## Selecting from crystals that contain indium by mean nearest-neighbour distance

The task is to find, among 12 crystals that contain indium, one whose mean nearest-neighbour distance is 2.905 Å to within 0.040 Å. Each candidate is calculated in turn with SevenNet-0 in SevenNet.

The mean atomic mass of all candidates is known beforehand and is given in the table.

```
candidate    structure  mean atomic mass (u)
Ga3InSb2P2         R3m                 78.68
InBN2            P-4m2                 38.41
ZrInCN          P4/mmm                 58.02
YGa2InO6            R3                 43.92
GaInSb2           C2/m                107.02
InAgAu2          I-4m2                154.16
Al2InBSb2P2       Pmm2                 60.63
MnIn2O4         spinel                 49.80
GaIn4Sb3As2         Cm                104.41
ScAl2InO6           R3                 30.97
Al5InAs6          Pmm2                 58.27
LiMn6In3Sb3      P-6m2                 80.49
```

Earlier results for crystals that contain indium suggest a trend: a higher mean atomic mass usually comes with a larger mean nearest-neighbour distance. The choice of candidates follows this trend.

We start with Al2InBSb2P2. Its mean nearest-neighbour distance is 2.317 Å. That is too low, so we turn to a crystal with a higher mean atomic mass: GaInSb2, with 107.02 u. It gives 2.900 Å. This result agrees with 2.905 Å within the tolerance, and the search ends with this crystal after two runs.